### Selection of a crystal with a given mean nearest-neighbour distance from crystals of space group F-43m

Among 10 crystals of space group F-43m, one with a mean nearest-neighbour distance of 2.718 Å ± 0.010 Å is to be found. PBEsol calculations in the unnamed plane-wave code are made for one candidate at a time. Known values of mean atomic mass for all candidates are given in the following table.

\begin{tabular}{lr}
\hline
candidate & mean atomic mass (u) \\
\hline
GaW4Se8 & 111 \\
ZrMnIrGe & 103 \\
TiNbCo4 & 63 \\
EuHfAgWO6 & 72 \\
YScFe4 & 60 \\
SnTeS & 93 \\
TiMnIrGe & 92 \\
HfMnIrGe & 125 \\
NiAgAu2 & 140 \\
AlNiAgPt & 97 \\
\hline
\end{tabular}

Among crystals of space group F-43m, a higher mean atomic mass has mostly been found together with a larger mean nearest-neighbour distance in earlier results. The choice of the next candidate was guided by this.

TiNbCo4 is calculated first, and its mean nearest-neighbour distance comes out as 2.459 Å.

The result is below the target. ZrMnIrGe, whose mean atomic mass is higher (103 u), is calculated next, and 2.665 Å is obtained.

The linear estimate from the last two results is a mean atomic mass of about 113 u. The remaining candidate nearest to that is GaW4Se8, at 111 u, and it gave 2.448 Å.

The result for GaW4Se8 moved away from the target, against the rule of thumb, so the mean atomic mass is not all that counts. The search is continued. Since the value is too low, a higher mean atomic mass is looked for. NiAgAu2 (140 u) is chosen and gives 2.714 Å.

With this, the sought crystal is found, and no further candidates were calculated.